The aim was to find the pressure that brings the volume per atom of NbRu3 (Cu3Au type) to 14.250 Å³, within 0.020 Å³. The calculations used PBEsol in GPAW. Only the settings 0, 2.5, 5, 7.5 and 10 GPa can be computed.

We started at 7.5 GPa and obtained 13.902 Å³. So far the result is too low. It is known that pressure lowers the volume per atom. The search therefore moves to 5 GPa. There the value is 14.012 Å³.

A straight line through the last two runs reaches the target at about -0.4 GPa. The nearest available setting is 0 GPa, which gave 14.243 Å³. This meets the tolerance. In total, the search required three runs.

The following table summarizes every run in the sequence in which it was carried out.

```
pressure (GPa)  volume per atom (Å³)
7.5                           13.902
5                             14.012
0                             14.243
```